For YS (rock salt), we look for the pressure that gives a mean nearest-neighbour distance of 2.711 Å (within 0.002 Å). Calculations with WC in Quantum ESPRESSO will tell us. The answer must come from the settings we can actually run. Those are 0, 1.5, 3, 4.5 and 6 GPa, and only those.

First try: 0 GPa. This gives 2.735 Å.

Physics tells us that pressure usually brings the atoms closer together. The value is too high, so we step to 3 GPa. The result is 2.711 Å. The result lies within the tolerance. The search is over after two runs.